We determine the biaxial strain in the (010) plane at which the volume per atom of Ni4SiSn3 (Pm) reaches 15.40 Å³ within 0.02 Å³, using r2SCAN calculations in VASP 6.6.1. Calculations are available only at the following settings: -1.5, 0, +1.5 and +3 %.

The search starts at +1.5 %, giving 15.69 Å³. It is known that stretching a crystal usually gives it more volume. As the value so far is too high, the search moves to 0 %, which gives 15.56 Å³. The linear estimate is -1.8 %. The nearest setting, -1.5 %, is calculated next and gives 15.41 Å³. This agrees with the target within the tolerance. The search ends after three runs.